We want a crystal with a formation energy of -0.5646 eV/atom, to within 0.1000 eV/atom, from a list of 12 crystals that contain titanium. The calculations, with PBE in VASP 6.6.1, go one candidate at a time. For each of the candidates, the mean nearest-neighbour distance is known from previous calculations:

| candidate | structure | mean nearest-neighbour distance (Å) |
|---|---|---|
| BaTi3O6 | P4/mmm | 2.09 |
| CaTi2PbSO5 | Amm2 | 2.03 |
| ZrTi2MoSi8 | C222 | 2.55 |
| TiNbCo2 | Pmm2 | 2.52 |
| SrTi2SnO6 | Fm-3m | 2.14 |
| SrCaTi2O6 | Cmmm | 2.08 |
| ScTi3N4 | Pm-3m | 2.16 |
| Mg2HfTiO6 | P4mm | 1.93 |
| ZrHfTi2Re8 | P3m1 | 2.71 |
| Ti3PtSi4 | Pm | 2.48 |
| TiAgRuW | P4mm | 2.69 |
| Zr3TiTe2O6 | Pm | 2.14 |

Among crystals that contain titanium, a larger mean nearest-neighbour distance has mostly gone together with a higher formation energy in earlier results, and the search makes use of this. Starting with TiNbCo2, we find a formation energy of -0.2278 eV/atom. The result is above the target. Turning to a crystal with a smaller mean nearest-neighbour distance, we pick Ti3PtSi4 (2.48 Å) and get -0.5879 eV/atom. This is close enough to the target of -0.5646 eV/atom, so this crystal is the one the search was looking for, found after two runs.